**Which biaxial strain in the (0001) plane brings the volume per atom of InAlSb2 (R3m) to its target value**

The question for this part of the work was at what biaxial strain in the (0001) plane the volume per atom of InAlSb2 (R3m) comes to 33.24 Å³, within 0.09 Å³. We answered it with r2SCAN calculations in VASP. The calculations could only be carried out at -2, -1, 0, +1 and +2 %, so the answer has to be read from these settings.

A first run at 0 % yielded 32.27 Å³. The value obtained so far was too low, and since stretching a crystal usually gives it more volume, the search moved to +1 %, which gave 32.74 Å³.

Following a straight line through the previous two results, we expected to meet the target at about +2.1 %. The closest available setting, +2 %, gave 33.22 Å³. That is close enough to the target of 33.24 Å³, and no further runs were needed.